### SnSb2Te4 (R-3m): finding the biaxial strain in the (0001) plane that gives the wanted minimum direct gap

Question: at which biaxial strain in the (0001) plane does the minimum direct gap of SnSb2Te4 (R-3m) reach 0.44 eV, within 0.01 eV? Calculations with r2SCAN+rVV10 in the unnamed code are used to find out. Runs can be done only at -2.4, -1.2, 0, +1.2 and +2.4 %.

The first setting tried is 0 %, which gives 0.40 eV.

With the value below target, the next run goes to -2.4 % to see the trend. It gives 0.48 eV.

A straight line through the last two runs reaches the target at about -1.2 %. The nearest available setting is -1.2 %, which gives 0.45 eV.

That is within the tolerance of the target, so the search stops here.